This search asks which of 10 crystals that contain niobium reaches an elastic constant C11 of 259 GPa, within 10 GPa. The elastic constant C11 is computed for a single candidate at each step, with PET-OMat-S in UPET.

From earlier calculations we already know the formation energy of each candidate:

```
candidate    structure  formation energy (eV/atom)
Nb2CuRu           P4mm                     -0.0189
Nb5CN4            I4/m                     -0.8839
TaNbMo2        Heusler                     -0.1360
Hf2Nb2RuN5         R3m                     -1.0206
Zr2TaNbN4        P-6m2                     -1.4276
Nb3Co3Si2Ge        P-6                     -0.5470
ZrNb2CN2          P3m1                     -1.0337
TiTaNb2           P4mm                      0.0489
TaNbC            P-3m1                     -0.5738
TaNb2N3          P-6m2                     -1.1651
```

Earlier results for crystals that contain niobium show that those with a higher formation energy mostly have a lower elastic constant C11. We use this to guide the choice.

The search begins with ZrNb2CN2, which gives 434 GPa. That is too high, so the next candidate should have a higher formation energy: TaNbMo2, with -0.1360 eV/atom. It gives 343 GPa. With the result above the target, the next choice is TiTaNb2, which has a higher formation energy of 0.0489 eV/atom. Its result is 189 GPa. Linear estimate from the last two results: a formation energy of about -0.0351 eV/atom. The nearest remaining candidate is Nb2CuRu, with -0.0189 eV/atom, and it gives 226 GPa. This search ends without a hit. The guiding rule, together with the four runs made, suggests a formation energy somewhere from -0.1360 eV/atom to -0.0189 eV/atom, yet every candidate left to try sits outside that range. The nearest value came from Nb2CuRu, at 226 GPa.